## Change in volume per atom of GaAlP2 (P3m1) and the pressure required for a given value

Which pressure gives GaAlP2 (P3m1) a change in volume per atom of -7.769 %, to a tolerance of 0.300 %? Runs with PBEsol in VASP 6.6.1 settle the question. Results can be obtained at 2, 4, 6 and 8 GPa and at no other setting.

The search begins at 6 GPa, which gives -5.958 %.

The result lies above the target. To learn which way to go, a second calculation is made at 8 GPa, giving -7.588 %. This falls within the tolerance of the target, so the search ends.